Our goal was a mean nearest-neighbour distance of 2.3697 Å, within 0.0010 Å, for ZnSe (wurtzite). The question was which thickness of a film with (10-10) faces gave this, and we found out by calculation with PBEsol in Quantum ESPRESSO. We restricted ourselves to 3.5, 6.9, 10.4 and 13.8 Å, because no calculations could be carried out at any other setting.

We began with a run at 3.5 Å, which gave 2.3670 Å. We had started at one end of the range, and the result there was already too low. Because no setting lay further out on that side, the search could only continue in the other direction. The next run used 10.4 Å and returned 2.3898 Å.

With the target between the results at 3.5 Å and 10.4 Å, we chose 6.9 Å as the next setting. It gave 2.3694 Å. That was close enough, and the search ended here.